The question is which of 8 lead-doped crystals that contain tin has a substitution energy of 0.517 eV, within 0.100 eV. I calculated the substitution energy with PBEsol in VASP 6.6.1, one candidate at a time. Earlier calculations give the following distance to the site's neighbours for the candidates:

| candidate | crystal structure | defect | mean distance to neighbours (Å) |
|---|---|---|---|
| Au5Sn | R32 | Pb-doped, cell of 24 atoms | 2.9890 |
| CdAuSn2 | P-3m1 | Pb-doped, cell of 36 atoms | 3.1276 |
| AuSn | NiAs type | Pb-doped, cell of 32 atoms | 3.0067 |
| Sr2HfSnO6 | C2/m | Pb-doped, cell of 40 atoms | 2.1397 |
| NaSn2 | C2/m | Pb-doped, cell of 24 atoms | 3.0030 |
| Sr2ZrSnO6 | I4/m | Pb-doped, cell of 30 atoms | 2.7493 |
| PtSn2 | fluorite | Pb-doped, cell of 24 atoms | 2.8808 |
| GaCuSn2O6 | R3 | Pb-doped, cell of 40 atoms | 2.4048 |

Looking at earlier results for lead-doped crystals that contain tin, those with a larger distance to the site's neighbours tend to have a lower substitution energy. I used that to pick candidates.

1. The first candidate is Pb-doped GaCuSn2O6, and its substitution energy comes out at 2.462 eV.
2. That's above the target. Next is Pb-doped PtSn2, whose distance to the site's neighbours is larger at 2.8808 Å, and it gives 0.517 eV.

This crystal fits 0.517 eV, which means the search is over after two runs.